Finding the biaxial strain in the (001) plane that gives Zr2SiGeS2 (P-4m2) a chosen volume per atom

At which biaxial strain in the (001) plane does the volume per atom of Zr2SiGeS2 (P-4m2) come to 16.64 Å³, within 0.04 Å³? Calculations with PBEsol in VASP 6.6.1 answer this. Runs are available only at the following settings: -1.6, -0.8, 0, +0.8 and +1.6 %.

The first run, at 0 %, gives 16.91 Å³. At this point the value is too high. We know that stretching a crystal usually gives it more volume. Following that, the next choice is -1.6 %, and the result is 16.54 Å³.

From a straight line through the two latest results, the target should be reached at roughly -1.17 %. At -0.8 %, the nearest setting available, the result is 16.72 Å³. Here the search runs out of settings. The result for -1.6 % and the result for -0.8 % sit on either side of 16.64 Å³, but neither is within the tolerance. Of the two, -0.8 % comes closest with 16.72 Å³. Joining the two results with a straight line reaches 16.64 Å³ near -1.16 %.